This search looked for the biaxial strain in the (0001) plane that gave Al2O3 (R-3c) a band gap of 8.12 eV, within 0.02 eV. The band gap was calculated with HSE06@PBE, using GPAW. The crystal structures used here had been relaxed beforehand with PBEsol. We were able to run the calculations at -0.5, 0, +0.5 and +1 % and at no other settings.

I started at +0.5 %, which gave 7.82 eV.
The value was below the target. Since one run could not show the direction, a second run was made at -0.5 %, which gave 8.12 eV.
Since this lay within the tolerance, no further runs were needed, and two runs had been made in total.